The pressure is sought at which SiO2 (P3_221) has a density of 3.2 g/cm³ (tolerance 0.1 g/cm³). Runs are done with PBEsol in VASP. Only 0, 4, 8 and 12 GPa are available as settings for the runs.

Run 1 at 0 GPa: 2.6 g/cm³.

Status: the value is too low. It is known that pressure raises the density. Setting 4 GPa lies on the side this indicates, and its result is 2.8 g/cm³.

By a linear estimate the target lies at about 12.0 GPa. The nearest setting, 12 GPa, is run next and gives 3.2 g/cm³.

That meets the target of 3.2 g/cm³ within the set tolerance, so no further runs are needed.